The goal here is to find, among 10 films with (11-20) faces that contain selenium, a crystal with an ionisation energy of 4.84 eV, within 0.05 eV. Each candidate is calculated separately with PBEsol in VASP.

For each candidate we already have the band gap from previous calculations:

<table>
<tr><th>candidate</th><th>crystal structure</th><th>film</th><th>band gap (eV)</th></tr>
<tr><td>Sc2SeSO(11-20)</td><td>P6_3mc</td><td>3.6 Å</td><td>1.94</td></tr>
<tr><td>ZnHgSe2(11-20)</td><td>P3m1</td><td>6.2 Å</td><td>1.50</td></tr>
<tr><td>Mg5SeS4(11-20)</td><td>R3m</td><td>8.1 Å</td><td>3.01</td></tr>
<tr><td>Sn3Te2Se(11-20)</td><td>P-3m1</td><td>4.4 Å</td><td>0.96</td></tr>
<tr><td>Hg5Se2S3(11-20)</td><td>R3m</td><td>4.2 Å</td><td>1.30</td></tr>
<tr><td>Zn5Te4Se(11-20)</td><td>R3m</td><td>4.2 Å</td><td>2.40</td></tr>
<tr><td>Zn2CdSe2S(11-20)</td><td>P3m1</td><td>4.0 Å</td><td>2.29</td></tr>
<tr><td>BaTiSe3(11-20)</td><td>P3m1</td><td>9.0 Å</td><td>0.80</td></tr>
<tr><td>Ge2TeSe(11-20)</td><td>R3m</td><td>6.1 Å</td><td>0.47</td></tr>
<tr><td>SnPb2Se3(11-20)</td><td>P-3m1</td><td>4.3 Å</td><td>1.24</td></tr>
</table>

Among films with (11-20) faces that contain selenium, earlier results suggest that the ionisation energy is mostly higher when the band gap is larger. The search makes use of this trend. The search starts with Mg5SeS4(11-20), which gives 6.29 eV. Since the result is above the target, we look for a smaller band gap. ZnHgSe2(11-20), at 1.50 eV, gives 5.72 eV. That is too high. Moving to a smaller band gap, we take Ge2TeSe(11-20), whose band gap is 0.47 eV. Its result is 4.81 eV. Ge2TeSe(11-20) meets the target with 4.81 eV, after three runs.